For La2O3 (P-3m1), the question is which strain along [0001] under uniaxial stress gives a lattice thermal conductivity at 300 K of 4.24 W/(m K), with a tolerance of 0.08 W/(m K). The runs use PET-MAD-S 1.6 in UPET 0.3.1. Calculations are available only at -3.6, -2.4, -1.2 and 0 %.

The search begins at 0 %, which gives 3.23 W/(m K).

At the first setting, which lies at the edge of the range, the value was too low. The search continues on the only side left, with −1.2 %, and the result is 3.58 W/(m K).

A linear estimate from the two latest runs gives about −3.5 %. Running at −3.6 %, the closest available setting, yields 4.38 W/(m K).

With the target between the results at −3.6 % and −1.2 %, −2.4 % is chosen next, between the two. It yields 4.00 W/(m K).

Since −3.6 % and −2.4 % are neighbouring settings whose results bracket the target of 4.24 W/(m K), and neither is within the tolerance, no setting fits. The best available is −3.6 %, giving 4.38 W/(m K). Joining the two results by a straight line suggests about −3.2 %.